## Identification of a crystal with a specified Debye temperature among crystals of space group Pmm2

For 10 crystals of space group Pmm2, the task is to find one whose Debye temperature equals 231.86 K within 10.00 K, by calculating the Debye temperature of single candidates in UPET 0.3.1 with PET-OMat-S+D3(BJ). Known values of the mean atomic mass for all candidates are given in the following table.

```
candidate  mean atomic mass (u)
Zn3CdO4                      47
Cd4Te2SeS                   102
YScIn2N4                     52
Mg8Te7Se                     73
Cd4Te3S                     108
AlGaSbP                      62
Cd8Te7Se                    117
Zn8Te7Se                     93
YSc2InN4                     44
In3AsP2                      80
```

The choice of candidates is guided by earlier results for crystals of space group Pmm2, in which a higher mean atomic mass mostly goes with a lower Debye temperature.

1. The search begins with AlGaSbP, giving 333.35 K.
2. To bring the value down, the search moved to a higher mean atomic mass: In3AsP2, with 80 u, gave 265.54 K.
3. A straight line through the last two results put the target at a mean atomic mass of about 89 u. Of the remaining candidates, Zn8Te7Se came nearest (93 u) and gave 210.55 K.

The search was ended without a match. On the basis of the results so far and the rule that guided the search, the wanted crystal is expected to have a mean atomic mass between 80 u and 93 u, but none of the untried candidates falls in that range. The closest result was obtained for Zn8Te7Se, at 210.55 K.